## Search over strain along [001] under uniaxial stress for a target volume per atom in In3Sb2P (I4/mmm)

Using UPET with PET-OMAD-S, we look for the strain along [001] under uniaxial stress at which the volume per atom of In3Sb2P (I4/mmm) comes to 25.07 Å³, to within 0.02 Å³. Sampling is restricted to -0.8, 0, +0.8 and +1.6 %, with nothing in between.

A first calculation at 0 % returns 25.19 Å³.

So far the result is too high. Because stretching a crystal usually gives it more volume, the search turns to -0.8 %. The run there gives 25.08 Å³.

This falls within the tolerance, so the search for 25.07 Å³ ends with two runs.